### Finding a crystal with a given density among crystals that contain carbon

The task: find one of 9 crystals that contain carbon whose density is 5.3 g/cm³, within 0.5 g/cm³. We calculate candidates one by one with PBEsol+D3(BJ) in GPAW.

The table gives the known mean atomic mass of each candidate.

```
candidate        mean atomic mass (u)
WC (WC type)                     97.9
TiC (rock salt)                  29.9
SiC (wurtzite)                   20.0
MgAl2C2 (P-3m1)                  20.5
ZrC (NiAs type)                  51.6
ZrC (rock salt)                  51.6
TaC (rock salt)                  96.5
HfC (rock salt)                  95.3
HfC (NiAs type)                  95.3
```

We draw on earlier results for crystals that contain carbon. In these, a higher mean atomic mass mostly means a higher density. That steers the choice.

Candidate one is HfC (rock salt). The calculation gives 13.1 g/cm³.

Above the target. Next comes ZrC (rock salt), with a lower mean atomic mass of 51.6 u. It gives 6.9 g/cm³.

Too high. TiC has a lower mean atomic mass, 29.9 u. Its result is 5.1 g/cm³.

This is the crystal we are looking for, so the search ends.